### Reaching a target mean nearest-neighbour distance for CoNi3SiGe (P3m1) by adjusting the pressure

Which pressure gives CoNi3SiGe (P3m1) a mean nearest-neighbour distance of 2.324 Å? We accept any result within 0.001 Å. To find out, we run MACE-MPA-0 calculations in MACE. Only the following settings can be chosen for a run: 0, 3, 6 and 9 GPa.

Our starting point is 0 GPa. There the calculation gives 2.344 Å.

The current value is too high. Here the physics helps, since pressure usually brings the atoms closer together. The next setting is therefore 6 GPa. It gives 2.325 Å. The result is close enough to the target of 2.324 Å. We can stop the search now.